The maximum zone-centre phonon frequency without LO shift of crystals that contain sulfur and the selection of a candidate

This section seeks, among 10 crystals that contain sulfur, one whose maximum zone-centre phonon frequency without LO shift is 217.60 cm⁻¹ within 10.00 cm⁻¹. Each candidate is calculated in turn with PET-OMat-S in UPET. For each candidate, the volume per atom is already known from earlier calculations and is given in the following table.

```
candidate,structure,volume per atom (Å³)
Zn3CdSeS3,P3m1,22.48
Mg4TeSe2S,Pm,27.58
MnCoTe2S2,Pm,17.79
BeSnS2,P-4m2,21.79
NdS,rock salt,23.79
InGeSbS4,I-4m2,22.74
In2TeS,R-3m,26.95
CoS,NiAs type,12.54
Mg4Cu4Se3S5,R3m,21.54
MgCo2Sn2S2,C2/m,17.77
```

Among crystals that contain sulfur, a larger volume per atom has mostly gone with a lower maximum zone-centre phonon frequency without LO shift in earlier results, and the choice of candidates follows this. First, MnCoTe2S2 is calculated, giving a maximum zone-centre phonon frequency without LO shift of 338.13 cm⁻¹. Next comes InGeSbS4, chosen for its larger volume per atom of 22.74 Å³ because the last result was too high, and it yields 223.91 cm⁻¹. InGeSbS4 meets the target with 223.91 cm⁻¹, after two runs.